Among 10 crystals of three elements, the one with a band gap of 7.7 eV, within 0.2 eV, was sought. The band gap was calculated for one candidate at a time at the HSE06@PBE level with GPAW. All calculations were performed on geometries previously relaxed with PBEsol.

The candidates are listed below together with their known mean atomic mass.

```
candidate	mean atomic mass (u)
Zn3Se2S (P3m1)	64.36
YNbO4 (P2/c)	40.97
Al4As3P (Pm)	45.46
Zn4TeSe3 (P-43m)	78.25
Sr2ZnN2 (I4/mmm)	53.73
CsAs4F13 (I-4)	37.75
Zn3Te2S (C222)	80.57
Al2SbAs (Ima2)	62.66
Hf3SnO8 (Amm2)	65.18
Ca2ZnF6 (Immm)	28.84
```

For crystals of three elements, earlier results indicate that the band gap is mostly smaller when the mean atomic mass is higher. This relation was applied in selecting the candidates. The first candidate was Hf3SnO8, for which a band gap of 4.7 eV was obtained. This result is too low, so a crystal with a lower mean atomic mass was chosen next: YNbO4, whose mean atomic mass is 40.97 u. It gave 5.4 eV. Since the value fell short of the target, Ca2ZnF6, with a lower mean atomic mass of 28.84 u, was calculated next, yielding 7.6 eV. This crystal matches the target of 7.7 eV within the tolerance and was accordingly taken as the result of the search.